Among 11 crystals of four elements, the one with an effective electron mass of 1.51 mₑ, within 0.06 mₑ, is sought. The effective electron mass is calculated with r2SCAN+SOC in the unnamed plane-wave code for one candidate at a time.

The band gap of each candidate, known from earlier calculations, is listed below.

| candidate | structure | band gap (eV) |
|---|---|---|
| Ba2HfPbO6 | P4/mmm | 0.83 |
| InCu2BSe4 | I-4 | 0.91 |
| ZnSiSbAs | I2_12_12_1 | 0.54 |
| Sr2LiReO6 | Fm-3m | 2.11 |
| CdHgSnSe3 | P3m1 | 0.51 |
| KHf2BiO6 | Fm-3m | 0.79 |
| ZnCd2HgSe4 | Cm | 0.58 |
| HfZnCu2Se4 | I-4 | 1.28 |
| Cs2PtClF5 | I4mm | 2.63 |
| Cd2SiGeP4 | I-4 | 1.61 |
| Sc3AgAs2Se2 | P-4m2 | 1.32 |

For crystals of four elements, it is known from earlier results that a larger band gap is mostly accompanied by a larger effective electron mass. This trend is used to select the next candidate.

The search starts with InCu2BSe4, which gives 0.11 mₑ. This result is below the target, so a crystal with a larger band gap is taken next: Sr2LiReO6, whose band gap is 2.11 eV. It gives 1.02 mₑ. A larger band gap is sought in the next candidate because the last result lies below the target. This leads to Cs2PtClF5, with 2.63 eV, which gives 1.85 mₑ. The search was concluded without a match after three runs. Based on the results obtained and the rule used to guide the search, the sought crystal is expected to have a band gap between 2.11 eV and 2.63 eV, but none of the untried candidates falls within this range. The closest result was obtained for Cs2PtClF5, with 1.85 mₑ.